## Which of the crystals of space group I4/mcm has the wanted mean nearest-neighbour distance

Here is a search problem. Which of these 9 crystals of space group I4/mcm has a mean nearest-neighbour distance of 3.0588 Å to within 0.0400 Å? We answer it with CP2K at the PBE level, one candidate after another. We already know the mean atomic mass of every candidate, as listed below.

```json
[
  {"candidate": "InSe", "mean atomic mass (u)": 96.90},
  {"candidate": "LaGaO3", "mean atomic mass (u)": 51.33},
  {"candidate": "ScAlO3", "mean atomic mass (u)": 23.99},
  {"candidate": "CsPbF3", "mean atomic mass (u)": 79.42},
  {"candidate": "Sc2Co", "mean atomic mass (u)": 49.62},
  {"candidate": "In2Cu", "mean atomic mass (u)": 97.73},
  {"candidate": "KInTe2", "mean atomic mass (u)": 102.28},
  {"candidate": "InTe", "mean atomic mass (u)": 121.21},
  {"candidate": "InS", "mean atomic mass (u)": 73.44}
]
```

For crystals of space group I4/mcm, earlier results show the mean atomic mass and the mean nearest-neighbour distance mostly rising together, so a higher mean atomic mass suggests a larger mean nearest-neighbour distance. That guides our choice. Starting with InSe, we get 2.8557 Å. This is too low, so a crystal with a higher mean atomic mass is chosen next: InTe, with a mean atomic mass of 121.21 u. It gives 3.0624 Å. The result is close enough, so the search can stop here with this crystal.